Among 9 crystals of two elements, one with a minimum direct gap of 4.275 eV within 0.090 eV is sought. PBE+D3 calculations in CP2K 2026.2, one candidate at a time. Before these calculations, all structures were relaxed with PBE.

Candidates and their known mean atomic mass:

| candidate | mean atomic mass (u) |
|---|---|
| In2S3 (R-3c) | 65 |
| SnO2 (P6_222) | 50 |
| SnO2 (I4/m) | 50 |
| CdS (P6_3mc) | 72 |
| SnC (wurtzite) | 65 |
| ZnS (P6_3mc) | 49 |
| Si3N4 (I-43d) | 20 |
| MgS (P6_3mc) | 28 |
| Ge3N4 (P6_3/m) | 39 |

Previous results for crystals of two elements mostly pair a higher mean atomic mass with a smaller minimum direct gap, and candidates are chosen accordingly.

Starting with MgS: minimum direct gap 3.234 eV.

Since the target is undershot, the next candidate is Si3N4, whose mean atomic mass is lower at 20 u, and it returns 4.242 eV.

Match found after two runs: this crystal meets 4.275 eV within tolerance.